Among 14 crystals that contain bismuth, we look for one with an elastic constant C12 within 4.0 GPa of 45.5 GPa. Calculations with PBE in the unnamed plane-wave code are run for one candidate at a time.

We begin from earlier calculations, which give the following formation energy for the candidates.

```
candidate,structure,formation energy (eV/atom)
LaAgBiSb,P4/nmm,-0.6943
GaInBiP,R3m,-0.1021
Sr2SnBiP2,P4mm,-0.7044
Bi5Sb3,R3m,-0.0005
AlInBiAs,R3m,-0.1172
ScAlBi2O6,P-6m2,-2.0798
Pd2BiAs,P-6m2,-0.2439
AlBiO3,cubic perovskite,-1.9773
Sc2AlBiO6,R3,-2.6932
NaBiTe2,R-3m,-0.5463
LiTi2BiO6,P4/mmm,-2.3282
In6BiSb5,P-4m2,-0.0989
LiBiTe2,R-3m,-0.5245
HfPdBi,I4mm,-0.3284
```

For crystals that contain bismuth, earlier results show that formation energy and elastic constant C12 mostly move in opposite directions: a higher formation energy usually means a lower elastic constant C12. The choice follows from this. First, Sc2AlBiO6 is calculated. The result is 134.7 GPa. The value exceeds the target, which points to a crystal with a higher formation energy. Sr2SnBiP2 has -0.7044 eV/atom, and its calculation gives 41.8 GPa. This is the crystal we were looking for, so the search ends here.